## The density of states near the Fermi level across crystals that contain boron and the search for a target value

Using rSCAN in VASP, we calculate the density of states near the Fermi level of 14 crystals that contain boron one by one until one reaches 0.18 states/eV per atom within 0.02 states/eV per atom. A relaxation with PBEsol precedes these calculations and fixes the structures.

For every candidate, we know the mean atomic mass in advance, as the table shows.

```
candidate	structure	mean atomic mass (u)
LiAg2BN2	I4/mmm	43.6
AlB3P4	P3m1	22.9
Nb2BAs	P6_3/mmc	67.9
Sc2InBN4	P4/mmm	33.9
Ti2SnB	P6_3/mmc	56.3
MgInB2C2	Pmm2	30.8
HfTiB2	Pmc2_1	62.0
B3Sb2N5	R3m	34.6
GdCoAgB2	I-4m2	69.1
Ni6Si2B	P-62m	46.6
InBSbAs	R3m	80.6
AlB2Sb2P	I-4m2	53.8
EuB6	Pm-3m	31.0
CuAg2BN2	I4/mmm	53.0
```

Earlier work on crystals that contain boron shows the density of states near the Fermi level mostly rising together with the mean atomic mass, so candidates with a higher mean atomic mass are expected to have a higher density of states near the Fermi level. Our first calculation, on Ni6Si2B, returns 0.42 states/eV per atom. Too high. The next candidate, AlB3P4, has a lower mean atomic mass (22.9 u) and yields 0.09 states/eV per atom. A linear estimate from the last two results suggests a mean atomic mass of about 29.4 u. Among those left, MgInB2C2 is closest with 30.8 u. Its result is 0.17 states/eV per atom. This crystal meets 0.18 states/eV per atom, and the search concludes.